**Tuning the minimum direct gap of Si3Ge3N8 (Pm) by biaxial strain in the (010) plane**

The biaxial strain in the (010) plane is sought at which the minimum direct gap of Si3Ge3N8 (Pm) comes to 2.8 eV, within 0.1 eV. The minimum direct gap is calculated with PBEsol in VASP 6.6.1. Runs can be made only at -2, -1, 0, +1 and +2 %.

First run, at -1 %: 3.5 eV.

Since the value is too high and one run cannot show the direction, the next run is at -2 %. It gives 3.6 eV.

The step moved away from the target. Reversing, to 0 %, gives 3.3 eV.

Since the last step did not go far enough, the next run is further on, at +1 %. Result: 3.1 eV.

A straight line through the last two runs reaches the target at about +2.5 %. The nearest available setting is +2 %, which gives 2.8 eV.

That meets the target of 2.8 eV within the tolerance, so no further run is needed.